This search looks for the biaxial strain in the (001) plane that gives AlInAsP (Pmm2) a volume per atom of 24.414 Å³, within 0.070 Å³. All runs use PET-OMat-S in UPET. The available settings are -3, -1.5, 0, +1.5 and +3 %. No others can be run.

Run 1, at 0 %: 24.826 Å³. Stretching a crystal usually gives it more volume. The value so far is too high. So -1.5 % is tried next. It gives 24.453 Å³. This lies within the tolerance. The search ends.